At which biaxial strain in the (010) plane does the volume per atom of Mo2SeS3 (Pmn2_1) come to 19.24 Å³, within 0.09 Å³? We answer this with calculations using PET-MAD-S 1.6+D3(BJ) in UPET. The settings available for the runs were -3, -1.5, 0, +1.5 and +3 %, and no others.

Our first run is at −3 %, and it comes out at 17.72 Å³. The value so far is too low. Since stretching a crystal usually gives it more volume, the next setting should lie on the side that corrects this, so we try −1.5 %, which gives 18.14 Å³. A straight line through the last two runs reaches the target at about +2.4 %. The nearest available setting is +3 %, which gives 19.46 Å³. The runs at −1.5 % and +3 % lie on either side of the target, so we go to +1.5 % between them, which gives 19.03 Å³. The results for +1.5 % and +3 %, two neighbouring settings, bracket the target of 19.24 Å³, but each lies outside the tolerance. The nearest is the one for +1.5 %, which gives 19.03 Å³. A straight line between the two results crosses the target at about +2.2 %.